## Screening crystals with the zinc-blende structure for one particular density

Among 10 crystals with the zinc-blende structure, we look for a density of 5.86 g/cm³, within 0.10 g/cm³. Calculations with PBEsol in VASP 6.6.1 handle one candidate at a time.

The mean atomic mass of each candidate is known in advance, as the table shows:

| candidate | mean atomic mass (u) |
|---|---|
| ZnS | 48.7 |
| TiP | 39.4 |
| SmS | 91.2 |
| InP | 72.9 |
| CoC | 35.5 |
| TiH | 24.4 |
| RuTe | 114.3 |
| InBi | 161.9 |
| NbAs | 83.9 |
| CuCl | 49.5 |

Earlier results for crystals with the zinc-blende structure show a pattern. Those with a higher mean atomic mass mostly have a higher density. That helps steer the search. The search opens with TiP. Its density is 3.16 g/cm³. This is below the target. A candidate with a higher mean atomic mass should help, and RuTe has one, at 114.3 u. Its result is 7.73 g/cm³. A straight line through the last two results puts the target at a mean atomic mass of about 83.7 u. Of the candidates left, NbAs comes nearest, at 83.9 u. It gives 5.87 g/cm³. This crystal matches 5.86 g/cm³ closely enough. The search is over.